The task is to pick out, from 9 crystals of space group P2/m, a crystal whose Debye temperature is 917.03 K within 10.00 K. Each candidate is calculated in turn with rigid-ion Morse, using LAMMPS 22 Jul 2025. Earlier calculations give the mean nearest-neighbour distance for every candidate, as follows:

| candidate | mean nearest-neighbour distance (Å) |
|---|---|
| SiGeSn2O8 | 1.88 |
| Li2CoGeO4 | 1.96 |
| Zr3GeO8 | 2.01 |
| TiSi3O8 | 1.82 |
| SiGe3O8 | 1.86 |
| Si3GeO8 | 1.83 |
| Mg4SiSnO8 | 1.93 |
| GeSn3O8 | 1.98 |
| SiSn3O8 | 1.94 |

What helps here is that, for crystals of space group P2/m, earlier results show a larger mean nearest-neighbour distance mostly going with a lower Debye temperature. I picked candidates on that basis.

Starting with Li2CoGeO4, the result was 602.08 K. Too low, so the search moved to a smaller mean nearest-neighbour distance. The next candidate, TiSi3O8 with 1.82 Å, gave 911.55 K. Since that is close enough to 917.03 K, this crystal is the one the search was meant to find, and the search ends after two runs.